Out of 14 crystals of two elements, I looked for one with a mean nearest-neighbour distance of 2.4857 Å, within 0.0300 Å. Each candidate was calculated in turn using r2SCAN+D3(BJ) in VASP 6.6.1. The table below gives the mean atomic mass of every candidate, which was known beforehand.

\begin{tabular}{lrr}
\hline
candidate & structure & mean atomic mass (u) \\
\hline
CuS & zinc blende & 47.80 \\
PtTe & R-3m & 161.34 \\
SbS & P-3m1 & 76.91 \\
GaSb & wurtzite & 95.74 \\
MgSe2 & CdI2 type & 60.75 \\
PBr5 & P4/nmm & 71.75 \\
CuSe & P6\_3/mmc & 71.26 \\
AlIn & zinc blende & 70.90 \\
MgCl2 & CdI2 type & 31.74 \\
BiBr3 & P6\_322 & 112.17 \\
GaSb & zinc blende & 95.74 \\
RuSe2 & P6\_3/mmc & 86.34 \\
HgI & wurtzite & 163.75 \\
GeS2 & I-42d & 45.58 \\
\hline
\end{tabular}

For crystals of two elements, earlier results suggest that a higher mean atomic mass usually goes with a larger mean nearest-neighbour distance. This trend helped to decide which candidate to try next.

For the first candidate, GaSb (wurtzite), the mean nearest-neighbour distance is 2.6383 Å. Since the result is too high, I moved to AlIn, whose mean atomic mass is lower at 70.90 u, and this gives 2.7019 Å. This is further from the target than before, despite the mean atomic mass of AlIn, so the mean atomic mass alone cannot guide the search. I carried on nonetheless. Since the result is too high, I moved to MgCl2, whose mean atomic mass is lower at 31.74 u, and this gives 2.4904 Å. This is within the tolerance, so this crystal is the one that was being looked for.